The aim is to find the biaxial strain in the (100) plane at which the mean nearest-neighbour distance of YBiSeO2 (Cmcm) equals 2.4649 Å to within 0.0010 Å. Calculations were performed with HSE06 in the unnamed code. The computed settings are restricted to -1.2, 0, +1.2 and +2.4 %.

The search starts at 0 %, with a result of 2.4584 Å.

The value obtained so far is too low, and stretching a crystal usually moves its atoms apart. The search therefore moved to +1.2 %, where the result is 2.4643 Å. This is within the tolerance, and the search ends after two runs.